Calculations with rigid-ion Morse in LAMMPS serve to find the strain along [111] under uniaxial stress that brings the mean nearest-neighbour distance of BaZrO3 (cubic perovskite) to 2.2725 Å, to within 0.0002 Å. Calculations are available only at -2, -1, 0, +1 and +2 %, so the answer must be chosen from these settings.

In the first run, at 0 %, the value obtained is 2.2719 Å.

It is known that stretching a crystal usually moves its atoms apart. The present value is too low, so the search moves to +1 % and obtains 2.2725 Å.

The target of 2.2725 Å is thereby reached within the tolerance, after two runs in total.